The aim here is to find the strain along [100] under uniaxial stress at which the transverse strain of MgZnO2 (Cm) reaches 0.51 %, within 0.05 %. The calculations use PET-OMAD-S in UPET. The settings available for the runs were -1.5, -0.75, +0.75 and +1.5 %, and no others.

The search begins at +0.75 %, with a result of -0.24 %.

The value so far is too low. Since a crystal that is stretched in one direction usually shrinks across it, the next setting should lie on the side that corrects this, so we try -1.5 %, which gives 0.49 %.

That is close enough to the target of 0.51 %, and the search stops after two runs.